## Screening crystals of space group I-4 for a target Young's modulus

The search covers 11 crystals of space group I-4 and stops at one whose Young's modulus is 149.85 GPa, within 2.00 GPa. Calculations use r2SCAN in GPAW 26.7.0, one candidate per run. Earlier calculations provide the volume per atom for the candidates as follows.

| candidate | volume per atom (Å³) |
|---|---|
| AlCuHg2Se4 | 25.4 |
| Be2GeSnP4 | 18.7 |
| GaAgHg2Te4 | 33.0 |
| In2CdTe4 | 36.1 |
| InTlAg2S4 | 25.2 |
| Ga4Ge2SeS | 23.0 |
| GaCuHg2Te4 | 31.1 |
| ZnAg2SiS4 | 20.8 |
| GaAuHg2Te4 | 32.7 |
| NaAl2AgSe4 | 25.5 |
| GeSnS4 | 26.4 |

In crystals of space group I-4, the Young's modulus is mostly lower when the volume per atom is larger, as earlier results show. The search uses this trend to pick candidates. For Ga4Ge2SeS, the first candidate, the result is 92.83 GPa. Too low. The next candidate, Be2GeSnP4, has a smaller volume per atom of 18.7 Å³ and gives 148.53 GPa. The result is close enough to the target, and the search stops at this crystal.